Searching crystals of space group I-4m2 that contain oxygen for a wanted band gap

Of 14 crystals of space group I-4m2 that contain oxygen, I want the one whose band gap is 2.435 eV, within 0.200 eV. Calculations with PBE in VASP are done for one candidate at a time.

Earlier calculations provide the formation energy for all candidates, listed here.

```
candidate  formation energy (eV/atom)
ZrHfO4                        -3.5135
TaAlO4                        -2.8829
NbCrO4                        -2.3640
Mg2CdO3                       -2.0760
Hf2TiSiO8                     -3.2053
Zr2TiSiO8                     -3.1598
TiVO4                         -2.6814
LuYV2O8                       -3.0661
NbWO4                         -2.1622
NbMoO4                        -2.1099
LaNbSi2O8                     -2.7938
ZrHf2SiO8                     -3.1761
Zr2SiGeO8                     -2.8424
BaSrCu4O4                     -1.3749
```

For crystals of space group I-4m2 that contain oxygen, earlier results suggest that a higher formation energy mostly goes with a smaller band gap, and the choice of candidates follows this. I start with Zr2TiSiO8, which gives 3.505 eV. Too high, so I pick LaNbSi2O8, whose formation energy is higher at -2.7938 eV/atom. Its result is 2.296 eV. So this is the crystal that fits the target of 2.435 eV. The search ends after two runs.